The aim is to find the thickness of a film with (110) faces at which the band gap of AlP (zinc blende) equals 0.96 eV to within 0.04 eV. Calculations were performed with HSE03 in VASP. All crystal structures were relaxed beforehand with r2SCAN. Calculations are available only at 5.8, 9.7, 13.5 and 17.4 Å.

The search starts at 13.5 Å, with a result of 1.61 eV. As the value is above the target and its dependence on the setting is not yet known, a further run was made at 5.8 Å, yielding 0.94 eV. With this result inside the tolerance, the search is complete. It required two runs.